We sought the biaxial strain in its plane at which the minimum direct gap of WTe2 (single layer) reaches 2.41 eV, within 0.02 eV, using PBE0@PBE calculations in GPAW 26.7.0. All calculations were performed on structures relaxed beforehand with PBEsol. Only the settings -0.8, 0, +0.8 and +1.6 % are accessible in the present set of runs.

At +0.8 %, the initial calculation yields 2.31 eV. The value falls short of the target, and with a single run the direction is unknown. At +1.6 %, a second calculation gives 2.21 eV. At 0 %, the setting closest to the linear estimate of 0.00 %, the result is 2.42 eV. The result agrees with the target of 2.41 eV within the tolerance, so the search stopped here.

Below, each run discussed in this section is listed in the sequence in which it was made.

```
strain (%),minimum direct gap (eV)
0.8,2.31
1.6,2.21
0,2.42
```